Finding the biaxial strain in the (0001) plane that gives Ge (P6_3/mmc) the wanted maximum zone-centre phonon frequency without LO shift

We want the biaxial strain in the (0001) plane at which Ge (P6_3/mmc) has a maximum zone-centre phonon frequency without LO shift of 356 cm⁻¹, within 1 cm⁻¹. The calculations for this are done with Tersoff in LAMMPS 22 Jul 2025. One practical point before we go on: calculations can be done only at -3, -2, -1 and 0 %.

The calculation at 0 % comes first and gives 330 cm⁻¹. Here is what we know so far: the first run used the end of the range, and its value is too low. The remaining settings all lie on one side of it. Trying −1 % next, we get 339 cm⁻¹. The linear estimate from the last two runs is about −2.9 %. The closest setting we can use is −3 %, which gives 356 cm⁻¹. That is close enough to the target of 356 cm⁻¹, so the search stops here after three runs.